The search covers 13 crystals that contain silver. The target is a minimum direct gap of 2.094 eV with a tolerance of 0.060 eV, and each candidate is calculated singly with LAK in VASP. All calculations start from structures that had been relaxed with r2SCAN. The mean atomic mass of each candidate needs no new calculation. It is given in the table below.

\begin{tabular}{lrr}
\hline
candidate & structure & mean atomic mass (u) \\
\hline
Ag3AsSe3 & R3c & 90.78 \\
SrAgSBr & P4/nmm & 76.86 \\
ScGaAg2S4 & I-42m & 57.33 \\
Li2AgSbBr6 & Fm-3m & 72.29 \\
BaAgAs & P6\_3/mmc & 106.71 \\
NaAgO & I4/mmm & 48.95 \\
Na5AgTe3 & P-62m & 67.29 \\
GaAgTe2 & I-42d & 108.20 \\
TlAgSe & Pnma & 130.41 \\
Na2AgSbBr6 & Fm-3m & 75.50 \\
Li3AgSe2 & R-3m & 47.77 \\
In2CoAg3O6 & C2/m & 59.01 \\
AgC2N3 & Cmcm & 28.99 \\
\hline
\end{tabular}

For crystals that contain silver, the minimum direct gap has mostly decreased as the mean atomic mass increased in earlier results. The choice of the next candidate follows this pattern. The calculation begins with AgC2N3 and yields 3.700 eV. The value exceeds the target, so the search moves to a higher mean atomic mass. The next candidate, Ag3AsSe3, has 90.78 u. It yields 1.653 eV. The last two results define a straight line that meets the target at a mean atomic mass near 77.47 u. The candidate SrAgSBr, with 76.86 u, comes closest. The calculation gives 2.068 eV. This crystal meets the target of 2.094 eV within the tolerance. Three runs were needed in total.